The question here is at which pressure the static permittivity of Ba2SrO3 (Cmcm) reaches 17.3, within 0.2. We answer it with PBEsol calculations in the unnamed code. The calculations are restricted to the following settings: 0, 1.5, 3, 4.5 and 6 GPa.

Starting at 0 GPa, we obtain 22.0. Since the value from the first run is too high and that run already used the end of the range, every remaining candidate lies on one side. The next candidate, 1.5 GPa, gives 20.3. Drawing a straight line through the two most recent points gives roughly 4.1 GPa for the target. The closest setting we can use is 4.5 GPa, and it yields 18.1. From a straight line through the latest two values, the target falls at roughly 5.6 GPa. Running the nearest setting, 6 GPa, gives 17.3. This lies within the tolerance, which completes the search.